The aim is to find the biaxial strain in the (001) plane at which the in-plane stress of WMo3Si8 (C2/m) reaches 8.160 GPa, within 0.800 GPa, using PBEsol calculations in VASP. The available settings are -1.6, -0.8, +0.8 and +1.6 %, and runs at settings in between are not possible.

Starting at −1.6 %, the calculation gives −8.905 GPa. So far the result is too low. It is known that more stretching needs more tensile stress. Following this, the search moves to −0.8 % and obtains −4.294 GPa.

Next, +1.6 % is chosen as the setting nearest to +1.36 %, where a straight line through the last two runs meets the target. It gives 7.859 GPa. Here the result falls within the tolerance around the target 8.160 GPa, and the search ends.